Calculations with HSE06 in the unnamed plane-wave code were used to find the biaxial strain in the (0001) plane at which the minimum optical phonon frequency of GeO2 (P3_121) came to 116.87 cm⁻¹, to within 1.00 cm⁻¹. Runs were available for -3, -1.5, 0, +1.5 and +3 %, and only for these.

The first run, at -1.5 %, gave 122.75 cm⁻¹. Since the result was too high and a single run gave no direction, a second run followed at -3 %. The result was 128.37 cm⁻¹.

From the last two runs, a linear estimate placed the target near +0.1 %. Since 0 % was the closest available setting, it was used, giving 117.48 cm⁻¹. This lay close enough to 116.87 cm⁻¹, and the search was ended after three runs.